**Which of the crystals that contain tungsten has the wanted minimum direct gap**

The target is a minimum direct gap of 2.31 eV, with a tolerance of 0.04 eV, among 12 crystals that contain tungsten. Each candidate is calculated separately with optB88-vdW in CP2K. All geometries come from an earlier relaxation with rev-vdW-DF2.

Here is the mean atomic mass for all candidates, which was known beforehand.

```
candidate           mean atomic mass (u)
WMo3Te8 (Pmm2)                    124.37
W2Mo2Te5Se3 (P3m1)                119.54
W3MoSe7S (P3m1)                   102.69
WMoO6 (Pm)                         46.97
WMo3Te5Se3 (P3m1)                 112.22
WTe2 (P6_3/mmc)                   146.35
W2SeS3 (Cm)                        90.47
W2SeS3 (P-6m2)                     90.47
WMo3Te8 (Imm2)                    124.37
WSe3 (P4/mbm)                     105.19
WMoSe4 (P-3m1)                     99.28
WMoTe4 (Pmma)                     131.70
```

The choice follows a trend seen in earlier results for crystals that contain tungsten: those with a higher mean atomic mass mostly have a smaller minimum direct gap.

The first candidate is WMoTe4, with a minimum direct gap of 0.83 eV.

Too low. The next candidate is WMoO6, whose mean atomic mass is lower at 46.97 u, and it gives 2.28 eV.

With this result inside the tolerance, the search is complete after two runs.